A search for a set formation energy across crystals of space group P4mm

Goal: pick, from 10 crystals of space group P4mm, a crystal with a formation energy of −0.318 eV/atom within 0.070 eV/atom. The formation energy comes from r2SCAN runs in VASP 6.6.1, one candidate at a time.

The table below lists the known mean atomic mass of each candidate.

<table>
<tr><th>candidate</th><th>mean atomic mass (u)</th></tr>
<tr><td>WSO6</td><td>38.99</td></tr>
<tr><td>Y3GaIn2N6</td><td>54.18</td></tr>
<tr><td>Al7NiPt2Ru4</td><td>74.43</td></tr>
<tr><td>Hf3SiCN3</td><td>77.20</td></tr>
<tr><td>TaNbRu2</td><td>119.00</td></tr>
<tr><td>Ti2SnPbO6</td><td>51.76</td></tr>
<tr><td>Ti2SiPbO6</td><td>42.70</td></tr>
<tr><td>NaNbO3</td><td>32.78</td></tr>
<tr><td>Ti2GePbO6</td><td>47.16</td></tr>
<tr><td>Al3NiRhIr</td><td>72.46</td></tr>
</table>

Within crystals of space group P4mm, a higher mean atomic mass mostly means a higher formation energy, as earlier results show. This trend steers the selection. The search begins with NaNbO3. Its formation energy comes out at −2.777 eV/atom. Too low. The next choice is TaNbRu2, with a higher mean atomic mass of 119.00 u, and it returns −0.319 eV/atom. This crystal meets the target of −0.318 eV/atom, so the search ends after two runs.